## Crystals of space group F-43m that contain nitrogen: selection by elastic constant C11

Among 10 crystals of space group F-43m that contain nitrogen, a crystal is sought whose elastic constant C11 equals 336 GPa, within 5 GPa. Each candidate is calculated in turn with PET-OMAD-S in UPET.

Earlier calculations give the mean nearest-neighbour distance of each candidate, as listed below.

```
candidate	mean nearest-neighbour distance (Å)
Si5CN8	1.72
HfSn5N8	2.11
Si5PbN8	1.87
GeSn5N8	2.05
ZrSi5N8	1.86
Hf5SiN8	2.00
HfSi5N8	1.86
ZrSn5N8	2.12
TiSi5N8	1.85
TiSn5N8	2.07
```

Among crystals of space group F-43m that contain nitrogen, a larger mean nearest-neighbour distance has mostly gone with a lower elastic constant C11 in earlier results. The choice of candidate follows this.

As a starting point, ZrSi5N8 is calculated, giving an elastic constant C11 of 377 GPa.

Since the result exceeds the target, the next candidate is Hf5SiN8, with a larger mean nearest-neighbour distance of 2.00 Å. Its result is 356 GPa.

Because the last result is too high, GeSn5N8 is chosen next for its larger mean nearest-neighbour distance, 2.05 Å. It yields 281 GPa.

The search ended without a match. Based on the results gathered and the rule that guided the search, the wanted crystal was expected to have a mean nearest-neighbour distance between 2.00 Å and 2.05 Å, yet none of the untried candidates fell within that range. The closest result was that of Hf5SiN8, at 356 GPa.